This search goes through 11 crystals of space group Immm, one at a time, until one shows a formation energy of -1.713 eV/atom within 0.100 eV/atom. Method: PBE+U in VASP. From earlier calculations, volume per atom for each candidate is as follows.

| candidate | volume per atom (Å³) |
|---|---|
| Mg2CoO3 | 9.6 |
| Gd3AuB4 | 17.0 |
| GdTl6Fe6 | 18.8 |
| Eu6TlFeNi | 33.0 |
| EuGa6Fe2Pt4 | 16.4 |
| Cr2In6SnO8 | 17.5 |
| BaCaV2O7 | 12.8 |
| Eu2TmFe6Sn5 | 20.2 |
| CaEu2Zn8 | 22.2 |
| GdPtGe2 | 20.0 |
| GdCr4Cu3O12 | 10.2 |

The choice follows earlier results for crystals of space group Immm: those with a larger volume per atom mostly have a higher formation energy as well. The first candidate is BaCaV2O7. Its formation energy comes out as -2.787 eV/atom. That is below the target, so the next candidate should have a larger volume per atom: GdTl6Fe6, whose volume per atom is 18.8 Å³. It gives 0.285 eV/atom. A straight line through the last two results puts the target at a volume per atom of about 14.9 Å³. Of those left, EuGa6Fe2Pt4 comes nearest (16.4 Å³) and gives -0.492 eV/atom. Ending the search here. From the results so far and the guiding rule, the wanted crystal should have its volume per atom between 12.8 Å³ and 16.4 Å³. No candidate left untried falls between these values. Closest so far: BaCaV2O7 at -2.787 eV/atom.